This section asks which pressure gives Ti (hcp) a lattice parameter a of 2.8839 Å, within 0.0020 Å, and answers it with MEAM calculations in LAMMPS. Calculations can be done at 0, 1.5, 3 and 4.5 GPa and at no other setting.

At 0 GPa, the first run gives 2.9220 Å. It is known that pressure usually shortens the lattice parameters. With the current value too high, the search continues at 3 GPa, which yields 2.8976 Å. The last two runs, joined by a straight line, point to about 4.7 GPa. At 4.5 GPa, the nearest setting available, the result is 2.8843 Å. This is within the tolerance, and the search ends.

For reference, the runs are listed below in the sequence in which they were performed.

```
pressure (GPa),a (Å)
0,2.9220
3,2.8976
4.5,2.8843
```